For Si3Ge2SnC2 (Cm), we seek the pressure that yields a volume per atom of 15.932 Å³ to within 0.050 Å³, by means of PET-OMat-S calculations in UPET. No settings other than 0, 1.5, 3 and 6 GPa were included in the calculations.

At 1.5 GPa, the first run returns 16.194 Å³. The present value is too high. Because pressure lowers the volume per atom, the appropriate next setting is 6 GPa, and this yields 15.530 Å³. From a linear estimate through the last two points, the target should lie at roughly 3.3 GPa. At 3 GPa, the closest available setting, we obtain 15.954 Å³. As this matches 15.932 Å³ within the tolerance, the procedure is complete after three runs.